Target elastic constant C12 within crystals that contain lanthanum

Which of 10 crystals that contain lanthanum has an elastic constant C12 of 45.25 GPa within 2.00 GPa? Elastic constant C12 is calculated one candidate at a time with PET-MAD-S 1.6 in UPET 0.3.1. From previous calculations, the candidates have the following volumes per atom:

| candidate | structure | volume per atom (Å³) |
|---|---|---|
| LaScInN3 | I4mm | 14.471 |
| LaAl3C3 | P6_3/mmc | 13.438 |
| La4SbP3 | Pm-3m | 29.333 |
| La2InAu2Ge | P3m1 | 25.187 |
| Cs2LaAgCl6 | Fm-3m | 33.056 |
| LiLaGa3 | I-4m2 | 19.798 |
| NaCaLaCl6 | P312 | 28.758 |
| La2Se2S | P-6m2 | 34.779 |
| La2Pd3IrSi4 | P4mm | 18.167 |
| SrLaCd4 | F-43m | 26.299 |

The search is guided by earlier results for crystals that contain lanthanum: where the volume per atom is larger, the elastic constant C12 is mostly lower.

Candidate 1 is LaAl3C3, with an elastic constant C12 of 63.61 GPa.

The value is above the target, so the next candidate has a larger volume per atom. This is La2Pd3IrSi4 (18.167 Å³), which gives 64.96 GPa.

Against the rule of thumb, the result for La2Pd3IrSi4 moved away from the target. Volume per atom alone does not decide it. Search continues. Since the result exceeds the target, the next choice is SrLaCd4, whose volume per atom of 26.299 Å³ is larger. It yields 27.62 GPa.

Below the target, so a smaller volume per atom is tried next. LiLaGa3, at 19.798 Å³, gives 44.38 GPa.

This crystal is the one looked for, and the search ends here.